The question here is at which biaxial strain in the (0001) plane the band gap of Mn2SeS (R-3m) reaches 0.644 eV, within 0.020 eV. We answer it with PBEsol calculations in GPAW. The available settings are 0, +1.5, +3 and +4.5 %, and no others can be run.

At 0 %, the first calculation gives 0.209 eV. With the first run at one end of the range and its value too low, the remaining choices all lie on one side. Running +1.5 % gives 0.363 eV. The last two runs, joined by a straight line, point to about +4.2 %. So we take +4.5 %, the closest available setting, which gives 0.641 eV. With that, the result is inside the tolerance and no further runs are needed.